We look for the biaxial strain in the (0001) plane that brings the Fermi velocity of MoN (NiAs type) to 6.85 ×10⁵ m/s, within 0.01 ×10⁵ m/s, using PBE+rVV10L calculations in VASP 6.6.1. Only the settings 0, +0.5, +1 and +1.5 % are available for runs.

A first run at 0 % yields 6.90 ×10⁵ m/s. Since the first run sat at one end of the range and came out too high, only the settings on the opposite side are left. +1 % is next and gives 6.80 ×10⁵ m/s. A linear estimate from the last two runs gives about +0.50 %. The next run uses the nearest setting, +0.5 %, and gives 6.86 ×10⁵ m/s. This matches the target of 6.85 ×10⁵ m/s within the tolerance, so the search ends after three runs.